Calculations with PET-OMat-S in UPET, done one candidate at a time, are used to find which of 11 crystals of space group Cm has a Debye temperature of 290 K within 10 K.

Below, the mean nearest-neighbour distance of each candidate is given as found in earlier calculations.

| candidate | mean nearest-neighbour distance (Å) |
|---|---|
| Zn3CdHgTe5 | 2.717 |
| Cd5Te2Se2S | 2.680 |
| Al5SbAs3P | 2.466 |
| Ga4In2As3N3 | 2.159 |
| Al6AsP5 | 2.390 |
| GaIn2AsP2 | 2.499 |
| GeSnAsP | 2.563 |
| Li4VInO6 | 1.833 |
| HfGeSn2N4 | 1.999 |
| Si8GeSnC2 | 2.137 |
| Al6Pt6W | 2.544 |

Within crystals of space group Cm, earlier results link a larger mean nearest-neighbour distance to a lower Debye temperature in most cases, which guides the choice of candidates.

A first calculation, for Ga4In2As3N3, yields 335 K. Since the result exceeds the target, Al6AsP5 follows, its mean nearest-neighbour distance being larger at 2.390 Å. The result is 506 K. The result for Al6AsP5 moved away from the target, against the rule of thumb, so the mean nearest-neighbour distance is not all that counts. With the result too high, Cd5Te2Se2S is chosen for its larger mean nearest-neighbour distance of 2.680 Å. It returns 178 K. The last two points, taken on a straight line, suggest a mean nearest-neighbour distance of about 2.581 Å. The best remaining match is GeSnAsP, with 2.563 Å, and its result is 264 K. From a linear estimate the target lies near a mean nearest-neighbour distance of 2.528 Å. Among the candidates left, Al6Pt6W at 2.544 Å is closest. It returns 288 K. Here the crystal that was looked for is found, and no further candidates are needed.